The aim was to find the biaxial strain in the (11-20) plane for which the mean nearest-neighbour distance of Mg3Si2SnN6 (P31m) equals 1.8474 Å within 0.0008 Å. All runs used PBE in VASP. Calculations are available only at the following settings: -1, 0, +1 and +2 %.

The first run, at 0 %, gives 1.8542 Å. It is known that stretching a crystal usually moves its atoms apart. As the value so far was too high, the search moved to -1 %, where the result was 1.8473 Å. The result is within the tolerance, so no further runs were required. Interpolation between the calculated points places the exact value of 1.8474 Å near -0.99 %.